Locating the biaxial strain in the (010) plane at which Mg3Al2N4 (C2/c) reached the desired band gap

The question was at which biaxial strain in the (010) plane the band gap of Mg3Al2N4 (C2/c) would reach 4.10 eV, within 0.01 eV. Calculations with HSE06@PBE in GPAW 26.7.0 were used to answer it. Before these calculations, the structures had been relaxed with a different method, PBEsol. Only the settings -2.25, -1.5, -0.75 and 0 % were open to calculation.

The value obtained in the first run, at 0 %, was 4.05 eV. The opening run sat at the limit of the available settings and fell short of the target. With every remaining setting lying on one side, -0.75 % followed and gave 4.10 eV. It fell within the tolerance, so the search stopped at this point.